Among 12 crystals of four elements, we look for a formation energy of -0.70 eV/atom, within 0.05 eV/atom. The formation energy of each candidate is calculated in turn, with PBE in VASP 6.6.1. For every candidate we already know the mean atomic mass, as the following table shows.

```
candidate	mean atomic mass (u)
Ti2SnPbO6 (P4/mmm)	51.8
Ba2Sn2N3F3 (Cm)	61.1
Al2In3BP6 (Cm)	49.6
Ho2GaCo3Sn4 (Cmc2_1)	105.1
Sc5Ni4Si2P4 (Immm)	42.6
Zn8TeSe3S4 (P3m1)	63.5
LuAlGa2Fe2 (P6/mmm)	75.5
SrCaNCl (R3m)	44.3
Cs2AuBiI6 (P4/mmm)	143.3
Hf8Al2C3N3 (P3m1)	97.5
YSc2AlN4 (P2)	32.7
Y2ScInN4 (R-3m)	49.2
```

Among crystals of four elements, a higher mean atomic mass has mostly gone with a higher formation energy in earlier results. This tells us where to look first.

The first candidate is Ho2GaCo3Sn4, and its formation energy comes out as -0.39 eV/atom. Too high. We therefore choose LuAlGa2Fe2, with a lower mean atomic mass of 75.5 u, and obtain -0.31 eV/atom. This is a reminder that mean atomic mass is only a guide. The result for LuAlGa2Fe2 went the wrong way, and the search goes on. Since we are above the target, we move to a lower mean atomic mass. The candidate is Ti2SnPbO6 (51.8 u), and it gives -2.25 eV/atom. A linear estimate from the last two results points to a mean atomic mass near 70.7 u. The closest remaining candidate is Zn8TeSe3S4 (63.5 u), which gives -0.69 eV/atom. So this crystal fits the target within the tolerance, and we stop here.